**Screening crystals that contain phosphorus for a target density**

Which of 12 crystals that contain phosphorus has a density of 5.10 g/cm³, within 0.10 g/cm³? The density is calculated for one candidate at a time with PBEsol in VASP 6.6.1.

The mean atomic mass of each candidate is already known and is listed below.

```
candidate   structure  mean atomic mass (u)
BaNa3Sr2P3       Amm2                 52.72
ZnP2C           I-42d                 34.83
LaNiPS         P4/nmm                 65.16
Al2In4AsP5         Pm                 61.92
Al4As2PN        P-42m                 37.84
LiZnPTe3Se         P1                 80.72
Al3Ga3PN5          Cm                 32.59
GaIn3As2P2       Amm2                 78.25
BaPS3          P2_1/c                 52.90
Rb3Y2P3          R-3m                 65.89
Al2InP2N        I-4m2                 40.79
Ga3InSb2P2       Fmm2                 78.68
```

The selection is guided by a trend seen in earlier results for crystals that contain phosphorus: those with a higher mean atomic mass tend to have a higher density.

Calculation begins with Al2In4AsP5, which gives 4.28 g/cm³.

The value lies below the target. Moving to a higher mean atomic mass, the next choice is GaIn3As2P2 (mean atomic mass: 78.25 u), with the result 5.12 g/cm³.

Since the value is sufficiently close to the target of 5.10 g/cm³, this is the crystal that was being looked for. The search required two runs.